Our goal is to find, among 8 crystals that contain antimony, a crystal with a mean nearest-neighbour distance of 2.686 Å, to within 0.010 Å. The mean nearest-neighbour distance is calculated with PBEsol in VASP, one candidate at a time.

Here is the mean atomic mass of each candidate, known before the search starts.

```
candidate   structure  mean atomic mass (u)
Ag6Au5Sb3        P3m1                142.67
Cr3WSb4          P2/m                103.36
In7SbAs2P4         Cm                 85.66
In6Sb5As           Pm                114.39
NbGeSb         P4/nmm                 95.77
Al2GaSbN4       P-42m                 37.68
Fe4Sb2TeSe      P-6m2                 84.18
BeAgSb         P6_3mc                 79.55
```

Earlier results for crystals that contain antimony show that those with a higher mean atomic mass mostly have a larger mean nearest-neighbour distance, and we use this to guide the choice.

We begin with Fe4Sb2TeSe. The calculation gives 2.487 Å. This is below the target. The next crystal is Cr3WSb4, whose mean atomic mass of 103.36 u is higher. It gives 2.688 Å. So this crystal is the one we wanted, and we are done.